The task is to find the biaxial strain in the (110) plane that brings the volume per atom of ZrTi2CN2 (I4/mmm) to 10.1 Å³, within 0.1 Å³, with PBEsol calculations in VASP 6.6.1. Calculations are available only at -4.5, -3, -1.5 and 0 %.

The search starts at -1.5 %, which gives 10.3 Å³. The value so far is too high. Since stretching a crystal usually gives it more volume, the next setting is -4.5 %, which gives 9.8 Å³. A straight line through the last two runs reaches the target at about -2.7 %. The nearest available setting, -3 %, gives 10.1 Å³. The result meets the target of 10.1 Å³ within the tolerance, so the search stops here.

The table below summarizes every run, arranged in the sequence in which it was performed.

| strain (%) | volume per atom (Å³) |
|---|---|
| -1.5 | 10.3 |
| -4.5 | 9.8 |
| -3 | 10.1 |